Screening crystals that contain scandium for a target elastic constant C12

One at a time, candidates from 13 crystals that contain scandium are calculated with MACE-MPA-0 in MACE, until one shows an elastic constant C12 of 115 GPa within 4 GPa.

The table below lists the formation energy of every candidate, taken from earlier calculations.

| candidate | formation energy (eV/atom) |
|---|---|
| Sc3NO3 (R-3m) | -3.08 |
| ScIn6BN8 (P-42m) | -0.17 |
| ScInN2 (P-4m2) | -0.79 |
| Ca2ScAuO4 (P4/mmm) | -2.26 |
| ScGaO3 (R3) | -2.73 |
| LaScB2O6 (R-3) | -3.23 |
| Sc6TiTe2 (P-62m) | -0.52 |
| ScMnIn2Ni4 (R-3m) | -0.26 |
| LuScGa2O6 (P-3m1) | -2.89 |
| ScAlGaN3 (P3m1) | -1.04 |
| ScTaGeO (P-6m2) | -1.36 |
| Sc5AlN6 (P-3m1) | -1.81 |
| ScIn3 (Cu3Au type) | -0.31 |

For crystals that contain scandium, earlier results suggest that the elastic constant C12 is mostly lower where the formation energy is higher. The choice of candidates follows this trend. The calculation for Sc3NO3, the first candidate, gives 126 GPa. To bring the value down, a crystal with a higher formation energy is chosen: ScGaO3, at -2.73 eV/atom. It gives 113 GPa. With this result the target is met, and the search among the crystals is complete.